At which pressure does AlMo3 (Pm-3n) reach a mean nearest-neighbour distance of 2.5297 Å, within 0.0030 Å? We determine this by MACE-MPA-0 calculations with MACE 0.3.16. The runs can only be carried out at the following settings: 0, 3, 6 and 12 GPa.

At 0 GPa, the first calculation gives 2.5574 Å.

Known from physics: pressure usually brings the atoms closer together. With the current value too high, the search moves to 3 GPa and obtains 2.5478 Å.

From a linear estimate through the two most recent runs, the target should lie at about 8.7 GPa. The next run is at 6 GPa, the nearest available setting, and gives 2.5390 Å.

The last two runs, joined by a straight line, point to roughly 9.2 GPa. At 12 GPa, the nearest setting available, the result is 2.5232 Å.

No available setting meets the tolerance. The target of 2.5297 Å falls between the results for the neighbouring settings 6 GPa and 12 GPa, yet both miss it by too much. Closest is 12 GPa, which gave 2.5232 Å. Interpolating linearly between the two results, the target would be reached at about 9.5 GPa.